The aim is to find the pressure for which Ir (fcc) has an electron mean free path at 300 K of 9.22 nm, to within 0.05 nm. Calculations with r2SCAN, carried out in the unnamed plane-wave code, serve this purpose. Results can be obtained at 0, 2.5, 5 and 7.5 GPa, and at no other settings.

An initial calculation at 0 GPa yields 8.52 nm. Because the initial run employed an extreme setting and its result fell short of the target, the search can continue in one direction only. The setting 2.5 GPa is taken next and yields 8.80 nm. The last run approached the target but did not reach it. Continuing in the same direction, a calculation at 7.5 GPa returns 9.33 nm. The target lies between the results at 2.5 GPa and 7.5 GPa. The next run is therefore made at 5 GPa, between these two settings, and gives 9.07 nm. The settings 5 GPa and 7.5 GPa are adjacent among those available, and the target of 9.22 nm lies between their results, yet neither result falls within the tolerance. The closer of the two is 7.5 GPa, with 9.33 nm. Linear interpolation between the two results places the target at about 6.4 GPa.